## Matching a target elastic constant C13 within crystals of space group P-4m2 that contain nitrogen

Question: which of 14 crystals of space group P-4m2 that contain nitrogen reaches an elastic constant C13 of 120 GPa, within 4 GPa? I compute candidates one by one using PET-OMat-S in UPET. I start from the mean nearest-neighbour distances of the candidates, which earlier calculations provide:

```
candidate    mean nearest-neighbour distance (Å)
NaVCuN2                                   2.1039
Mn3Fe3Sn2N2                               2.1241
KLiZrN2                                   2.2633
InBN2                                     1.7933
YGaN2                                     2.0908
Hf8N5                                     2.2155
ScAl5N6                                   1.9290
RbTiCuN2                                  2.2156
Li12MoTeN8                                1.9957
InAlN2                                    1.9916
GaInN2                                    2.0396
CsVCuN2                                   2.2185
In6Sb5N                                   2.7272
GaAlN2                                    1.9223
```

Guide for the choice: in earlier results for crystals of space group P-4m2 that contain nitrogen, crystals with a larger mean nearest-neighbour distance have mostly had a lower elastic constant C13.

1. Starting with GaInN2, I obtain 110 GPa.
2. Too low. I pick Li12MoTeN8, with a smaller mean nearest-neighbour distance of 1.9957 Å, and get 32 GPa.
3. The run for Li12MoTeN8 goes against the tendency. Other factors besides the mean nearest-neighbour distance matter. Since the value falls short, I move to a smaller mean nearest-neighbour distance and choose InBN2 (1.7933 Å). The result is 140 GPa.
4. A straight line through the last two results puts the target at a mean nearest-neighbour distance of about 1.8308 Å. Of those left, GaAlN2 comes nearest (1.9223 Å), and it gives 133 GPa.
5. Above the target, so the next candidate should have a larger mean nearest-neighbour distance. InAlN2, at 1.9916 Å, gives 122 GPa.

It matches the target of 120 GPa, and I stop after five runs.